At what share of N replaced by S does the lattice parameter a of Zr2HfTiN4 (P2/m) reach 5.4879 Å, within 0.0100 Å? Calculations with r2SCAN in the unnamed plane-wave code answer this. Runs are possible only at 0, 6.25, 12.5 and 25 %.

Start at 12.5 %. This gives 5.5912 Å.

That is too high. One run does not show which way to go, so we try 0 %. This gives 5.4884 Å. That is within the tolerance, so no further run is needed. Total: two runs.